This section finds the biaxial strain in the (100) plane at which the band gap of Te6H2C7 (P-1) comes to 0.53 eV, within 0.01 eV, using calculations with r2SCAN+D4 in the unnamed code. The calculations start from structures that had already been relaxed with HSE06+D3. Calculations are available only at -1, -0.5, 0, +0.5 and +1 %.

The search begins at 0 %, which gives 0.49 eV. Too low so far. A second run at +0.5 % is needed to see which way to go, and it gives 0.52 eV. This meets the target: at +0.5 % the value is 0.52 eV, close enough to 0.53 eV. The search took two runs.